This section determines the biaxial strain in the (001) plane for which Ge4TeSe3 (Pm) has a density of 5.76 g/cm³, with a tolerance of 0.01 g/cm³. The calculations were done with Quantum ESPRESSO 7.5 at the rev-vdW-DF2 level. Settings other than -3, -2, -1 and 0 % cannot be run.

The first run, at −1 %, gives 5.58 g/cm³. So far the value is too low. It is known that stretching a crystal usually lowers its density. The next setting is therefore −3 %, which gives 5.77 g/cm³. This is within the tolerance, and the search ends. Interpolated between the calculated settings, the point at which the value equals 5.76 g/cm³ lies at about −2.89 %.